### Searching crystals of three elements for a target density

The search covers 10 crystals of three elements and seeks a density of 10.946 g/cm³, within 0.300 g/cm³, using PBE in the unnamed code for one candidate after another.

The candidates and their known mean atomic masses are as follows.

\begin{tabular}{lrr}
\hline
candidate & structure & mean atomic mass (u) \\
\hline
Nb2CrB2 & P4/mbm & 52 \\
TaBiO4 & Pbcn & 76 \\
GePN3 & Amm2 & 29 \\
Ca3Zn2O5 & R-3m & 33 \\
Ti11VO24 & Pmm2 & 27 \\
Li2PdO2 & C2/m & 30 \\
Ni12PdPt2 & C2/m & 80 \\
HfNbN2 & C2/m & 75 \\
Ti2NiSn & Ama2 & 68 \\
NiCu2Ru & Cm & 72 \\
\hline
\end{tabular}

Earlier results for crystals of three elements show that those with a higher mean atomic mass mostly have a higher density. This guides the choice of candidates. The first result, for Ca3Zn2O5, is 4.451 g/cm³. The result falls short of the target. The search moves to a higher mean atomic mass and takes Ni12PdPt2 (80 u), which gives 10.993 g/cm³. This crystal meets the target of 10.946 g/cm³, so no further candidate follows.